At what thickness of a film with (10-10) faces does Ta2NbN3 (P-62m) have a surface energy of 3.651 J/m², within 0.006 J/m²? PBEsol runs in Quantum ESPRESSO are used to find out. Runs are possible only at 4.5, 9, 13.5 and 18 Å.

A first calculation at 18 Å returns 3.526 J/m². Already at an end of the range, the first run gave a value that is too low. That leaves settings on one side only. Next is 9 Å, which gives 3.554 J/m². Going the same way, the search continues at 4.5 Å. Result: 3.647 J/m². This lies within the tolerance. Done in three runs.

Below, each run from the text above appears in sequence.

| thickness (Å) | surface energy (J/m²) |
|---|---|
| 18 | 3.526 |
| 9 | 3.554 |
| 4.5 | 3.647 |